The search covers 10 crystals that contain hafnium, with a target mean nearest-neighbour distance of 2.0234 Å and a tolerance of 0.0400 Å. Calculations are made with CHGNet 0.3.0 in the chgnet package, one candidate at a time.

The candidates are listed with their known mean atomic mass.

```json
[
  {"candidate": "HfSiO4 (F-43m)", "mean atomic mass (u)": 45.10},
  {"candidate": "HfGe (zinc blende)", "mean atomic mass (u)": 125.56},
  {"candidate": "Hf5NbC3N3 (P3m1)", "mean atomic mass (u)": 88.62},
  {"candidate": "HfMoSi (Pnma)", "mean atomic mass (u)": 100.84},
  {"candidate": "HfTi2NbO8 (Cmmm)", "mean atomic mass (u)": 41.26},
  {"candidate": "Hf3WO8 (Pmmm)", "mean atomic mass (u)": 70.61},
  {"candidate": "HfSiGeO6 (P2)", "mean atomic mass (u)": 41.69},
  {"candidate": "HfB2 (P6/mmm)", "mean atomic mass (u)": 66.70},
  {"candidate": "ZrHfSi2O8 (C222)", "mean atomic mass (u)": 37.82},
  {"candidate": "HfSi3O8 (C2/m)", "mean atomic mass (u)": 32.56}
]
```

The choice is guided by a trend seen in earlier results for crystals that contain hafnium: the mean atomic mass and the mean nearest-neighbour distance mostly rise together. The first candidate is Hf3WO8, with a mean nearest-neighbour distance of 2.1955 Å. The result is too high. HfSiO4, whose mean atomic mass is lower at 45.10 u, follows and gives 1.6822 Å. The linear estimate based on the last two results is a mean atomic mass of 62.06 u. HfB2, with 66.70 u, is the closest candidate left, and 2.0503 Å is obtained. A value of 2.0503 Å is obtained for HfB2, meeting the target of 2.0234 Å. Three runs were needed in total.